Selecting among films that contain aluminium by electron affinity

Here the aim is to find, among 11 films that contain aluminium, one with an electron affinity of 4.50 eV, within 0.06 eV. The calculations use LDA in CP2K 2026.2 and cover one candidate at a time. These calculations start from structures relaxed with PBEsol. The table below lists the band gap of each candidate. These values come from earlier calculations.

```
candidate          crystal structure    film  band gap (eV)
Al5As4P(100)                     I-4  13.4 Å          0.378
Al4GaP5(100)                    Imm2   5.8 Å          0.302
Sc3AlN4(010)                    C2/m   6.2 Å          0.918
AlInSbAs(11-20)                 P3m1   8.7 Å          1.158
KTi2AlO6(110)                   Amm2   4.3 Å          3.146
ScAlIn2As4(11-20)               P3m1   8.4 Å          1.197
AlIn2Sb2As(11-20)               P3m1  11.1 Å          0.680
AlGa2InSb4(11-20)               P3m1   8.8 Å          0.940
AlIn2P2N(11-20)                 P3m1   3.8 Å          1.790
AlB3As2P2(010)                    Cm   6.8 Å          0.385
Al3InN4(11-20)                  P3m1   4.8 Å          1.100
```

Among films that contain aluminium, the band gap and the electron affinity mostly move in opposite directions. So a larger band gap points to a smaller electron affinity. This guides the next choice.

The first candidate is ScAlIn2As4(11-20). Its electron affinity comes out as 4.08 eV. This is too low. So the next candidate should have a smaller band gap. It is AlIn2Sb2As(11-20), with a band gap of 0.680 eV. It gives 4.23 eV. Since this is too low, Al5As4P(100) is chosen next. Its band gap, 0.378 eV, is smaller. It gives 4.48 eV. So this crystal meets the target of 4.50 eV. The search stops.